Searching germanium-doped crystals for a chosen substitution energy

The task is to find, among 9 germanium-doped crystals, a crystal whose substitution energy is -0.546 eV, to within 0.040 eV. Each candidate is calculated in turn with PET-OMat-S in UPET 0.3.1.

We begin with what is already known. Earlier calculations provide the change in volume per atom for every candidate, and these values are collected here.

```
candidate,crystal structure,defect,change in volume (%)
FeCo2Si,Heusler,"Ge-doped, cell of 32 atoms",0.83
Ga5As4P,Imm2,"Ge-doped, cell of 30 atoms",0.10
ZrHfAl4C5,R3m,"Ge-doped, cell of 33 atoms",0.02
HfNbAl6,C2/m,"Ge-doped, cell of 24 atoms",-0.13
AlGa3As2P2,Cm,"Ge-doped, cell of 32 atoms",0.25
Mg4PbAs2P2,P4/mmm,"Ge-doped, cell of 36 atoms",0.04
B2PN,R3m,"Ge-doped, cell of 52 atoms",2.90
VGaC2,Cm,"Ge-doped, cell of 40 atoms",-0.25
Li3BS3,Pnma,"Ge-doped, cell of 28 atoms",2.12
```

For germanium-doped crystals, a larger change in volume per atom has mostly gone together with a higher substitution energy in earlier results. We use this to decide which candidate to try.

The first candidate is Ge-doped B2PN, with a substitution energy of 4.809 eV. This is above the target. A smaller change in volume per atom should help. Ge-doped HfNbAl6 has a change in volume per atom of -0.13 %, and its result is 0.259 eV. Too high. Ge-doped VGaC2, with a smaller change in volume per atom of -0.25 %, comes next. It yields -0.529 eV. Since the result lies within the tolerance of the target, this is the crystal we were searching for.